Matching a wanted maximum zone-centre phonon frequency without LO shift among crystals that contain gold

Which of 12 crystals that contain gold has a maximum zone-centre phonon frequency without LO shift of 113.76 cm⁻¹, to within 10.00 cm⁻¹? We calculate the maximum zone-centre phonon frequency without LO shift with PBE in CP2K 2026.2, one candidate at a time.

Earlier calculations give the following values of mean nearest-neighbour distance for the candidates.

```
candidate              mean nearest-neighbour distance (Å)
CaAuAs (P6_3/mmc)                                   2.8032
Ag3Au (Cmmm)                                        2.9046
NiAu3 (Cu3Au type)                                  2.8395
CsAu (CsCl type)                                    3.8175
AuW (CsCl type)                                     2.7939
AuSn2Sb (P-3m1)                                     2.9821
AuSb2 (Pa-3)                                        2.8281
Li2AuSn (F-43m)                                     2.8400
LiGaAuPt (F-43m)                                    2.7281
GaAuSi (half-Heusler)                               2.6401
LiAu2 (CdI2 type)                                   2.7115
Au2SnBi (P-6m2)                                     2.8828
```

We let earlier results for crystals that contain gold guide the choice. In those, a larger mean nearest-neighbour distance mostly came with a lower maximum zone-centre phonon frequency without LO shift.

Starting with LiAu2, we obtain 397.90 cm⁻¹. Since we are above the target, we choose a crystal with a larger mean nearest-neighbour distance. CsAu, at 3.8175 Å, gives 48.08 cm⁻¹. Too low, then, and so the next candidate should have a smaller mean nearest-neighbour distance. We take AuSn2Sb (2.9821 Å) and find 115.01 cm⁻¹. The search is finished, since this crystal comes close enough to 113.76 cm⁻¹. It took three runs.